# Films with (100) faces: finding a match for a target ionisation energy

The question is which of 9 films with (100) faces reaches an ionisation energy of 7.67 eV, give or take 0.04 eV. Each candidate gets its own PBE calculation in GPAW.

Here is the band gap of each candidate, from earlier calculations:

\begin{tabular}{lrrr}
\hline
candidate & crystal structure & film & band gap (eV) \\
\hline
MgZnO2(100) & Pmn2\_1 & 8.3 Å & 2.136 \\
SiGe(100) & Pnma & 13.1 Å, H-capped & 0.504 \\
Al2SbAs(100) & P-4m2 & 19.1 Å & 0.640 \\
MgCd4Te5(100) & Imm2 & 7.0 Å & 1.634 \\
InCuSe2(100) & Pmn2\_1 & 8.3 Å & 0.413 \\
SiGe4(100) & C2/m & 5.8 Å, H-capped & 1.599 \\
Zr3Sn2O10(100) & – & 9 Å, Sn at the surface & 0.641 \\
HfO2(100) & P4\_2/mnm & 4.9 Å & 4.198 \\
Sr3Cd3Ge3Te8S4(100) & – & 13 Å, S at the surface & 0.804 \\
\hline
\end{tabular}

For films with (100) faces, a larger band gap has mostly gone with a higher ionisation energy in earlier results, so that's a useful guide here.

1. Starting with Zr3Sn2O10(100), the result is 5.75 eV.
2. Since the result is below the target, we pick MgZnO2(100) with its larger band gap of 2.136 eV. That gives 5.76 eV.
3. Too low. Next is HfO2(100), whose band gap is larger at 4.198 eV, and it gives 7.66 eV.

This one meets the target of 7.67 eV within the tolerance, which makes it the crystal we were after.